This page records a search among 10 crystals that contain sulfur for a mean nearest-neighbour distance of 2.35 Å, with a tolerance of 0.03 Å. Each candidate is calculated in turn with PBEsol in the unnamed plane-wave code. For every candidate, the mean atomic mass is known in advance and is listed below.

| candidate | structure | mean atomic mass (u) |
|---|---|---|
| Zn5HgS6 | P3m1 | 60 |
| Ba3SeS2 | P-3m1 | 93 |
| Al2NiS4 | C2/m | 34 |
| BaNa2SiS4 | I-42m | 42 |
| Zn2CdSe2S | P3m1 | 72 |
| Cs4V2S5 | Cm | 72 |
| Pb2TeS | R-3m | 144 |
| AlS | Pnnm | 30 |
| Pb8Te4Se3S | C2/m | 152 |
| Y3Sb2S | P-3m1 | 90 |

Previous results for crystals that contain sulfur point to a trend: a higher mean atomic mass mostly comes with a larger mean nearest-neighbour distance. The search follows this trend.

The search begins with Y3Sb2S, giving 2.92 Å. Too high, then, so we look for a lower mean atomic mass and pick Al2NiS4 (34 u). The result is 2.35 Å. That makes this the crystal we were after, and the search is complete.